# Films with (100) faces: selection of a crystal with a given ionisation energy

A crystal with an ionisation energy of 5.02 eV, within a tolerance of 0.07 eV, is sought among 9 films with (100) faces. Calculations are performed one crystal at a time, with PBEsol in SIESTA. The geometries were taken from an earlier relaxation with HSE06. For each candidate, the band gap has been obtained in earlier calculations. These values are listed here.

| candidate | crystal structure | film | band gap (eV) |
|---|---|---|---|
| GaAg2BS4(100) | I-4 | 5.5 Å | 1.66 |
| InAg2BS4(100) | I-4 | 13.9 Å | 1.35 |
| Zn3Hg2Se5(100) | Imm2 | 6.2 Å | 1.59 |
| LaZnPO(100) | P4/nmm | 6.0 Å | 0.77 |
| BaY2NiO5(100) | Immm | 3.7 Å | 1.12 |
| CdAg2SiTe4(100) | I-42m | 9.4 Å | 0.50 |
| Ag2SiSe3(100) | Cmc2_1 | 12.0 Å | 1.24 |
| MgSn2Pb2Se5(100) | Imm2 | 8.3 Å | 1.06 |
| Sr2MgSb2(100) | Cmc2_1 | 4.7 Å | 0.75 |

Among films with (100) faces, a larger band gap has mostly been found together with a higher ionisation energy in earlier results, and the search is guided accordingly.

A first calculation for Sr2MgSb2(100) gave an ionisation energy of 3.39 eV. To bring the value up, the next pick had a larger band gap. It was Zn3Hg2Se5(100), whose band gap was 1.59 eV, and the result was 5.64 eV. Joining the last two results by a straight line, the target corresponds to a band gap of approximately 1.36 eV. The calculation for InAg2BS4(100), the nearest remaining candidate at 1.35 eV, gave 5.04 eV. This crystal reproduces 5.02 eV within the tolerance and is therefore the one that was looked for.